Among 10 crystals of three elements, we look for one with a c-axis phonon-limited resistivity at 300 K of 34.70 μΩ cm within 2.00 μΩ cm. PBEsol calculations in the unnamed plane-wave code handle one candidate after the other.

Each candidate already has a Drude plasma energy from earlier calculations. The table collects these values.

| candidate | structure | Drude plasma energy (eV) |
|---|---|---|
| BaMgIn3 | I-4m2 | 3.85 |
| ScHfSb | P4/nmm | 3.51 |
| Al3Ni2Rh | P-3m1 | 6.23 |
| InCuAu2 | P4/mmm | 8.41 |
| TaAl3Rh2 | P4mm | 2.80 |
| TaAl3Ni2 | P4/mmm | 4.76 |
| Y3Zn2Pd | P4/mmm | 3.61 |
| TiGa2Ag | P-6m2 | 3.92 |
| VWN2 | P-6m2 | 5.42 |
| ZrTaGe2 | R-3m | 4.21 |

Among crystals of three elements, a higher Drude plasma energy mostly goes with a lower c-axis phonon-limited resistivity at 300 K, according to earlier results. The search uses this to pick candidates.

The search begins with InCuAu2, which gives 10.04 μΩ cm.

That is too low, so the next candidate has a lower Drude plasma energy: Al3Ni2Rh, at 6.23 eV. It gives 10.14 μΩ cm.

The result falls short of the target. We pick VWN2, with a lower Drude plasma energy of 5.42 eV, and obtain 11.05 μΩ cm.

To raise the value, the next candidate is ZrTaGe2, with a lower Drude plasma energy of 4.21 eV. It gives 45.85 μΩ cm.

A straight line through the last two results puts the target at a Drude plasma energy of about 4.60 eV. Among the remaining candidates, TaAl3Ni2 comes nearest (4.76 eV), and it gives 14.92 μΩ cm.

The results so far and the search rule suggest that the wanted crystal should have a Drude plasma energy between 4.21 eV and 4.76 eV. No untried candidate falls in this range, so the search stops here. Across five runs, the closest value is 45.85 μΩ cm, for ZrTaGe2.